This record follows a search through 12 crystals that contain cobalt for a band gap on the k-point mesh of 2.92 eV, within 0.10 eV. Each candidate is calculated in turn with PBE+U, using VASP. A gap below 0.1 eV counts as zero.

The table below gives the mean atomic mass of every candidate, which is known beforehand.

```
candidate     structure  mean atomic mass (u)
KCo4BiO7         Cmc2_1                 45.83
RbZnCoF6           Imma                 35.97
CoPb2F6            Cmce                 65.26
BaCo2Bi2O8          R-3                 61.63
La5CoRe3O16         P-1                 62.72
CoNiSiO4         P2_1/c                 29.96
Cr4Co3O6F6        I-43m                 31.30
RbScCo2F10         Pmma                 31.31
Rb4CoCu3F12        Amm2                 40.97
AlGaCo2O5      P6_3/mmc                 32.73
Ba3Co2Si4O14         C2                 37.66
K3Mn2CoF9           P-1                 30.47
```

Among crystals that contain cobalt, a higher mean atomic mass has mostly gone with a smaller band gap on the k-point mesh in earlier results. We use this to pick the next candidate.

The first candidate is La5CoRe3O16, whose band gap on the k-point mesh comes out at 0.10 eV.

Too low. Moving to a lower mean atomic mass, the search takes Cr4Co3O6F6, at 31.30 u, which returns 1.62 eV.

The value lies below the target. The next candidate, CoNiSiO4, has a lower mean atomic mass of 29.96 u and yields 2.99 eV.

This is the crystal we were looking for, and the search ends here.